The following question is considered: at which biaxial strain in the (0001) plane is a band gap of 1.58 eV obtained for YHSe (P-6m2), within 0.01 eV? It is answered by calculations with revPBE in GPAW 26.7.0. The settings open to calculation are restricted to 0, +0.5, +1 and +1.5 %.

A value of 1.61 eV results from the first run, at 0 %.

The first run was made at the outermost setting available, and the value it gave lies above the target. Only settings on one side therefore remain, and the next run is made at +0.5 %, which gives 1.54 eV.

The search ends without a setting that satisfies the tolerance. The target of 1.58 eV is enclosed by the results for 0 % and +0.5 %, two neighbouring settings, and the smaller deviation is found at 0 %, where the value is 1.61 eV. Linear interpolation places the target at about +0.21 %.